The task is to find which of 10 crystals that contain zinc has a band gap of 3.3 eV, to within 0.1 eV. Calculations with BLYP in SIESTA 5.4.2 give the band gap of one candidate at a time.

Previous calculations fix the mean nearest-neighbour distance of every candidate. The table below gathers these results.

| candidate | structure | mean nearest-neighbour distance (Å) |
|---|---|---|
| ZnNi3N | Pm-3m | 2.0636 |
| Mg2ZnO3 | P-3m1 | 2.1532 |
| Ca2ZnPt | Amm2 | 2.8814 |
| Zn4S3O | P-43m | 2.2160 |
| MgZn5O6 | Cm | 2.0188 |
| ZnPbSeS | R3m | 2.5488 |
| BaZn | CsCl type | 3.5193 |
| Mg2ZnO3 | Immm | 2.1477 |
| TiZn | CsCl type | 2.7417 |
| Mg3ZnSi4N8 | P1 | 1.8545 |

Earlier results for crystals that contain zinc show that those with a larger mean nearest-neighbour distance mostly have a smaller band gap, and this guides the choice of the next candidate. First in line is TiZn, with a calculated band gap of 0.0 eV. The value lies below the target, and Mg3ZnSi4N8, with a smaller mean nearest-neighbour distance of 1.8545 Å, comes next. The calculation yields 3.6 eV. From the last two results, a linear estimate places the target at a mean nearest-neighbour distance of about 1.9284 Å. We choose MgZn5O6, whose mean nearest-neighbour distance of 2.0188 Å is nearest, and obtain 1.3 eV. After three runs, the search ends without a match. The results so far and the guiding rule place the wanted crystal at a mean nearest-neighbour distance between 1.8545 Å and 2.0188 Å, yet none of the untried candidates falls in that range. The closest result belongs to Mg3ZnSi4N8, at 3.6 eV.